### Search over pressure for a wanted density of Si3Sn2Pb2C3 (R3m)

Calculations with PET-OMat-S in UPET determine the pressure that brings the density of Si3Sn2Pb2C3 (R3m) to 6.9 g/cm³ within 0.1 g/cm³. The available settings are limited to 0, 4, 8, 12 and 16 GPa.

First run at 4 GPa gives 7.2 g/cm³. The result is too high, and pressure raises the density. The search therefore continues with 0 GPa, giving 6.9 g/cm³. The search is complete after two runs, as this result lies within tolerance.